This section describes a search for the biaxial strain in the (11-20) plane at which the calculated density of NiAg (R-3m) equals 9.45 g/cm³ within 0.02 g/cm³. All runs used PBE as implemented in CP2K. Runs are available at 0, +1, +2 and +3 % and at no other settings.

The initial setting of +2 % results in 9.32 g/cm³.

Because stretching a crystal usually lowers its density, a result that is too low points towards +1 %. The calculation at that setting gives 9.44 g/cm³. With the target of 9.45 g/cm³ now matched within the tolerance, the search ends after two runs.